Candidate by candidate, PET-OMat-S calculations in UPET test 9 copper-doped crystals that contain antimony for a change in volume per atom within 0.080 % of 0.624 %. Each candidate's distance to the site's neighbours comes from earlier calculations and appears in the table below.

| candidate | crystal structure | defect | mean distance to neighbours (Å) |
|---|---|---|---|
| MnCoSb4 | P2/m | Cu-doped, cell of 24 atoms | 2.66 |
| CaZn2Sb2 | P-3m1 | Cu-doped, cell of 30 atoms | 2.71 |
| MgTiNi2Sb2 | I-42d | Cu-doped, cell of 24 atoms | 2.64 |
| SrZn2Sb2 | P-3m1 | Cu-doped, cell of 30 atoms | 2.72 |
| LuNiSb | half-Heusler | Cu-doped, cell of 24 atoms | 2.75 |
| Zr2InPd2Sb | I-42d | Cu-doped, cell of 24 atoms | 2.74 |
| MnNiSb | half-Heusler | Cu-doped, cell of 24 atoms | 2.62 |
| NiSbS | P2_13 | Cu-doped, cell of 24 atoms | 2.55 |
| RuSb2 | Pnnm | Cu-doped, cell of 24 atoms | 2.69 |

For copper-doped crystals that contain antimony, earlier results link the two properties in opposite directions: where the distance to the site's neighbours is larger, the change in volume per atom is mostly smaller. That pattern steers the search.

Cu-doped MnNiSb goes first, with a change in volume per atom of 1.338 %.

To bring the value down, we try Cu-doped RuSb2, with a distance to the site's neighbours of 2.69 Å, which is larger. It returns 0.659 %.

This crystal fits the target, and the search finishes after two runs.